At which strain along [0001] under uniaxial stress does the Fermi velocity of HfTaN2 (P-6m2) reach 5.002 ×10⁵ m/s, within 0.006 ×10⁵ m/s? Calculations with RPBE+SOC in GPAW answer this. The structures used here come from an earlier relaxation with PBEsol. We are restricted to runs at 0, +0.5, +1 and +1.5 %.

At 0 %, the first calculation gives 4.887 ×10⁵ m/s. Next comes +0.5 %, which gives 4.933 ×10⁵ m/s. It is chosen because the first run, made at the extreme setting, gave a value that was too low, so only settings on the opposite side are left to try. The last step went the right way but not far enough, so the next run is at +1.5 %, further on. It gives 4.999 ×10⁵ m/s. No more runs are needed, since this result is within the tolerance of the target.

The table below lists every run described above, in the order in which it was made.

```
strain (%),mean Fermi velocity (×10⁵ m/s)
0,4.887
0.5,4.933
1.5,4.999
```